## A wanted ionisation energy and where to find it among films that contain nitrogen

In this example we search 8 films that contain nitrogen for an ionisation energy of 6.793 eV, allowing 0.060 eV, and we calculate the ionisation energy of one candidate at a time with PBE+D3 in CP2K 2026.2. The crystal structures used here had been relaxed beforehand with PBE. The following table summarises the band gap for all candidates, as obtained in earlier calculations.

```
candidate,crystal structure,film,band gap (eV)
GaAl3N4(11-20),P3m1,4.7 Å,1.8
In2PN(11-20),P3m1,7.8 Å,0.7
Ge2SnN4(010),P2_1/m,6.4 Å,0.6
AlN(110),zinc blende,12.4 Å,2.8
Si2CN4(100),Aea2,13.8 Å,3.7
Si3N4(0001),P6_3/m,7.3 Å,1.9
Ca2NF(11-20),R-3m,3.5 Å,0.8
GaInAsN(11-20),R3m,7.4 Å,0.2
```

For films that contain nitrogen, earlier results suggest that the band gap and the ionisation energy tend to rise together: a larger band gap mostly comes with a higher ionisation energy. This helps us choose among the candidates. Our first choice is AlN(110), for which we obtain 5.716 eV. As the last result is too low, we pick Si2CN4(100), whose band gap of 3.7 eV is larger, and find 6.766 eV. The result lies close enough to the target of 6.793 eV, and this crystal is therefore the one sought.